The target is a mean nearest-neighbour distance of 1.9507 Å for ZnO (wurtzite), within 0.0030 Å, and the setting to be found is the pressure. All runs use PBEsol in Quantum ESPRESSO 7.5. Calculations can be run only at the following settings: 0, 5, 10 and 20 GPa.

At 0 GPa, the first calculation gives 1.9695 Å. So far the result is too high. It is known that pressure usually brings the atoms closer together, and this points to 10 GPa as the next setting. That run gives 1.9310 Å. From the last two runs, a linear estimate places the target near 4.9 GPa. The run at 5 GPa, the nearest available setting, gives 1.9488 Å. This meets the target: at 5 GPa, the value is 1.9488 Å. In total, three runs were needed.

The table below lists every run described above, in the order in which they were carried out.

```
pressure (GPa),mean nearest-neighbour distance (Å)
0,1.9695
10,1.9310
5,1.9488
```